Target for this search: a density of 10.1 g/cm³, within 0.2 g/cm³, among 10 crystals of two elements. The candidates are calculated one by one with PBEsol+D3(BJ) in the unnamed code.

The mean atomic mass is already known for every candidate and is listed below.

| candidate | mean atomic mass (u) |
|---|---|
| FePt (P4/mmm) | 125.46 |
| WSe2 (P6_3/mmc) | 113.93 |
| BAs (zinc blende) | 42.87 |
| CdO (rock salt) | 64.20 |
| PbF2 (fluorite) | 81.73 |
| CaIn (CsCl type) | 77.45 |
| CoO (rock salt) | 37.47 |
| TiPd (CsCl type) | 77.14 |
| Al2Cu (I4/mmm) | 39.17 |
| SiO2 (P3_221) | 20.03 |

Among crystals of two elements, a higher mean atomic mass has in earlier results mostly gone with a higher density, and the selection is made accordingly.

1. The search began with CdO. Its density came out as 8.4 g/cm³.
2. Too low. Following the rule of thumb, CaIn was chosen next for its higher mean atomic mass of 77.45 u, and it gave 5.0 g/cm³.
3. The rule of thumb did not hold for CaIn, whose result lies further from the target. The mean atomic mass alone is not decisive, so the search proceeds. As the value is too low, the search moved to a higher mean atomic mass, choosing FePt (125.46 u). The calculation gave 15.9 g/cm³.
4. As the value is too high, the search moved to a lower mean atomic mass, choosing PbF2 (81.73 u). The calculation gave 8.1 g/cm³.
5. The value lies below the target. The next calculation was for WSe2, which has a higher mean atomic mass (113.93 u), and the result was 10.1 g/cm³.

The result matches the target of 10.1 g/cm³, so this is the crystal that was looked for. The search took five runs.